Pressure and the volume per atom of WSnO5 (Cc): locating a target value

Exercise: at which pressure does the volume per atom of WSnO5 (Cc) reach 11.587 Å³, within 0.030 Å³? We answer this with calculations using MS2 in VASP 6.6.1. Only the following settings can be computed: 0, 2, 4 and 6 GPa.

We start at 0 GPa. The result is 11.963 Å³.

The value so far is too high. We know that pressure lowers the volume per atom. So the next setting is 4 GPa, on the side this points to. It gives 11.580 Å³.

This meets the target of 11.587 Å³ within the tolerance. The search took two runs.

If we interpolate between the runs, the value 11.587 Å³ lies at about 3.93 GPa.